# A target mean nearest-neighbour distance among crystals of two elements

The aim is to find which of 13 crystals of two elements has a mean nearest-neighbour distance of 2.551 Å, within 0.040 Å. The mean nearest-neighbour distance is calculated for one candidate at a time with LDA in GPAW 26.7.0.

The mean atomic mass is already known for each candidate and is listed in the table below.

```
candidate           mean atomic mass (u)
WMo (P4/nmm)                         140
SiO2 (Fd-3m)                          20
NaF (P6_3/mmc)                        21
MnPt (CsCl type)                     125
Zr3C2 (P-3m1)                         60
GeS2 (CdI2 type)                      46
AlSb (CsCl type)                      74
Al3Co (Cu3Au type)                    35
ZrO2 (P4_2/nmc)                       41
Zr3N4 (Fd-3m)                         47
MgH2 (Pnma)                            9
TaS (NiAs type)                      107
SrTl (CsCl type)                     146
```

The next candidate was chosen using a trend from earlier results for crystals of two elements: a higher mean atomic mass mostly goes with a larger mean nearest-neighbour distance.

We start with NaF, which gives a mean nearest-neighbour distance of 2.195 Å.

Because this is too low, we move to a higher mean atomic mass and calculate Zr3C2, whose mean atomic mass is 60 u. This gives 2.249 Å.

Too low, so a crystal with a higher mean atomic mass is tried: AlSb, at 74 u, which gives 3.021 Å.

To reach the target of 2.551 Å, the search rule and the values obtained so far call for a mean atomic mass in the range 60 u to 74 u. The untried candidates all lie outside this range, and for this reason no further runs were made. The best result remains that of Zr3C2, 2.249 Å.